The bulk modulus of 13 crystals of four elements is calculated one by one with PET-OMat-S in UPET until one comes to 102.3 GPa within 6.0 GPa.

The following values of volume per atom come from earlier calculations on the candidates.

| candidate | structure | volume per atom (Å³) |
|---|---|---|
| LaAl2BiO6 | P4/mmm | 10.96 |
| LuMgIn3Tl3 | P-4m2 | 26.20 |
| YSc2AlN4 | I4/mmm | 11.77 |
| Ag2Au3Pd4Sn3 | P-3m1 | 18.11 |
| Al4Ni2Ru2Mo | P3m1 | 15.80 |
| Fe8Co4NiPd3 | Pmm2 | 12.35 |
| AlGaInN3 | P4mm | 11.25 |
| Hf2VCN2 | Imm2 | 11.09 |
| Mg8Te2Se3S3 | P3m1 | 27.11 |
| TiZnNiO4 | Imma | 10.93 |
| Li2NbSbO6 | R-3 | 10.90 |
| Si3GeSn2N8 | C2 | 11.80 |
| Li2HfCoP2 | P-4m2 | 16.11 |

Within crystals of four elements, earlier data link a larger volume per atom with a lower bulk modulus in most cases. This guides the choice, and the rule is not applied beyond crystals of four elements.

The first candidate is Si3GeSn2N8, with a bulk modulus of 190.1 GPa. Too high: the search moves to a larger volume per atom, choosing Ag2Au3Pd4Sn3 (18.11 Å³). The result is 106.1 GPa. With this result the crystal meets the target of 102.3 GPa, after two runs in all.